## Volume per atom of SrNbO3 (cubic perovskite) as a function of biaxial strain in the (001) plane

This entry determines the biaxial strain in the (001) plane at which SrNbO3 (cubic perovskite) attains a volume per atom of 13.210 Å³, within a tolerance of 0.020 Å³. The calculations use WC and were run in SIESTA 5.4.2. It should be understood that results can be obtained solely at -1, -0.5, 0, +0.5 and +1 %.

A first calculation at 0 % yields 13.064 Å³.

The value obtained so far is too low. Since stretching a crystal usually gives it more volume, the next run is made at +0.5 %, which gives 13.155 Å³.

According to a straight line through the last two points, the target lies at about +0.80 %. Of the available settings, +1 % is nearest. It yields 13.248 Å³.

For the neighbouring settings +0.5 % and +1 %, the results lie on either side of the target of 13.210 Å³. Neither is close enough to it. A linear estimate puts the target at about +0.80 %, and the closest of the available settings is +1 %, which gives 13.248 Å³.